# Choosing the share of N replaced by P for a target mean nearest-neighbour distance in BN (wurtzite)

This section looks for the share of N replaced by P that brings the mean nearest-neighbour distance of BN (wurtzite) to 1.705 Å within 0.020 Å. Each run is a PBEsol calculation in VASP. Calculations are limited to this set: 0, 25, 50, 75 and 100 %.

The first run, at 0 %, gives 1.560 Å. The first run, at the outermost setting, gave a value that is too low. With that, the search can only move in one direction. Next comes 25 %, with a result of 1.626 Å. A straight line through the last two runs reaches the target at about 55 %. The nearest setting available is 50 %, which gives 1.693 Å. That is close enough to 1.705 Å, and the search ends after three runs.

All runs from this page are collected below, in the order in which they were done.

| share replaced (%) | mean nearest-neighbour distance (Å) |
|---|---|
| 0 | 1.560 |
| 25 | 1.626 |
| 50 | 1.693 |